Among 8 crystals that contain tungsten, which reaches a Young's modulus of 168.90 GPa to within 2.00 GPa? Calculations with SevenNet 0.13.0 at the SevenNet-0 level, one crystal at a time, decide it.

Earlier calculations give the formation energy of each candidate:

| candidate | structure | formation energy (eV/atom) |
|---|---|---|
| NbW | Cmmm | -0.1266 |
| HfVWC2 | R3m | -0.4752 |
| TiTaW2Mo4 | R-3m | -0.2499 |
| WMoSi4 | C2/m | -0.4933 |
| W2Si3Ge | C2/m | -0.2969 |
| Al2WMo3 | P2/m | -0.0754 |
| TaNbW2 | Pmmm | -0.1456 |
| NbW2 | I4/mmm | -0.1669 |

Earlier results show that, for crystals that contain tungsten, the Young's modulus is mostly lower when the formation energy is higher. This guides which candidate comes next.

First up is TaNbW2: 123.62 GPa. Since the value is too low, we pick HfVWC2 with its lower formation energy (-0.4752 eV/atom) and obtain 223.08 GPa. By a straight line through the last two results, the target lies at a formation energy of about -0.2957 eV/atom. The closest remaining crystal, W2Si3Ge (-0.2969 eV/atom), gives 160.40 GPa. The search ends without a match. The results so far and the search rule put the wanted formation energy between -0.4752 eV/atom and -0.2969 eV/atom, and no untried candidate falls in that range. The closest result was that of W2Si3Ge, at 160.40 GPa.